The task is to determine the strain along [111] under uniaxial stress that brings the uniaxial stress of CaSO4 (F-43m) to −0.320 GPa within 0.040 GPa. All runs use PET-MAD-S 1.6 in UPET. Calculations can be carried out for -2, -1, +1 and +2 % only, and at no other setting.

The search starts at −1 %, which gives −0.133 GPa. The current value is too high. Since more stretching needs more tensile stress, the next run uses −2 %. It gives −0.303 GPa. This satisfies the tolerance, so no further runs are needed. Total: two runs.